**Searching crystals of two elements for a chosen Debye temperature**

Which of 12 crystals of two elements has a Debye temperature of 239.1 K, within 10.0 K? The Debye temperature is calculated for one candidate at a time with PET-OMat-S in UPET. Each candidate's volume per atom is known from earlier calculations. The values are:

```
candidate           volume per atom (Å³)
Ru3W (Cu3Au type)                  14.36
Si5Ge7 (C2)                        20.16
Co2Ir (Immm)                       11.93
Co9Pd (Amm2)                       11.32
Ag5Sn (R32)                        18.76
MoO3 (P4/nmm)                      14.59
Li3Cu (Cu3Au type)                 15.04
Co5Ru3 (P-6m2)                     12.23
ZnS (zinc blende)                  20.21
FePd3 (Cu3Au type)                 14.69
TaN (NiAs type)                    10.92
HgTe (P3_221)                      33.80
```

Among crystals of two elements, a larger volume per atom mostly goes with a lower Debye temperature, as earlier results show. We use this to choose among the candidates.

First, Ag5Sn is calculated. The result is a Debye temperature of 187.7 K. This is too low, so the next candidate should have a smaller volume per atom. We take Li3Cu, whose volume per atom is 15.04 Å³. It gives 237.1 K. This crystal meets the target of 239.1 K within the tolerance. The search ends here, after two runs.